## Which of the crystals that contain bismuth has the volume per atom we want

Which of 15 crystals that contain bismuth has a volume per atom of 11.3 Å³, to within 0.7 Å³? To find out, the volume per atom is calculated for one candidate at a time with r2SCAN in VASP. The mean atomic mass of each candidate is already known, and is listed below.

| candidate | structure | mean atomic mass (u) |
|---|---|---|
| LiTi2BiO6 | R3 | 41 |
| In3Au8Bi | P-6m2 | 177 |
| BiSb6As | R3m | 127 |
| Ba6GaBiO2 | P4/mmm | 113 |
| GaBiTeO6 | P312 | 56 |
| Pd4Bi4TeSe3 | R3 | 136 |
| Ba2BiSbO6 | Fm-3m | 70 |
| InB2Bi2As | Cm | 105 |
| In4BiSbP2 | Pmm2 | 106 |
| Au2SnBi | P-6m2 | 180 |
| Bi4TeSO4 | Cmmm | 106 |
| TlPd6BBi | P-6 | 118 |
| Ca2Mg4Bi3Sb | P3m1 | 93 |
| Ag3Bi | Pmm2 | 133 |
| NaHf2BiO6 | Fm-3m | 68 |

Earlier results for crystals that contain bismuth show that those with a higher mean atomic mass mostly have a larger volume per atom as well, which helps to guide the choice. First up is TlPd6BBi: its volume per atom comes out at 16.2 Å³. The last result is too high. Going to a lower mean atomic mass means Ca2Mg4Bi3Sb, with 93 u, and its result is 29.7 Å³. The result for Ca2Mg4Bi3Sb is further from the target than before, against the rule of thumb, which means the mean atomic mass does not tell the whole story. The search goes on regardless. To bring the value down, the next choice has a lower mean atomic mass: LiTi2BiO6, at 41 u, giving 11.4 Å³. That settles it: this is the crystal that meets the target of 11.3 Å³.